Which biaxial strain in the (001) plane gives HfN (rock salt) a product of resistivity and mean free path of 6.51 ×10⁻¹⁶ Ω m² within 0.03 ×10⁻¹⁶ Ω m²? Runs with PBEsol in the unnamed code answer this. Runs are possible only at 0, +1, +2 and +3 %.

Run 1 at 0 %: 6.46 ×10⁻¹⁶ Ω m². With the value from the extreme setting too low, the search moves inward to +2 %, which gives 6.72 ×10⁻¹⁶ Ω m². The runs at 0 % and +2 % bracket the target. Next, +1 % between them, giving 6.59 ×10⁻¹⁶ Ω m². No setting meets the target of 6.51 ×10⁻¹⁶ Ω m². The neighbouring settings 0 % and +1 % bracket it, but neither is within tolerance. Closest is 0 % with 6.46 ×10⁻¹⁶ Ω m². A linear interpolation reaches the target at about +0.4 %.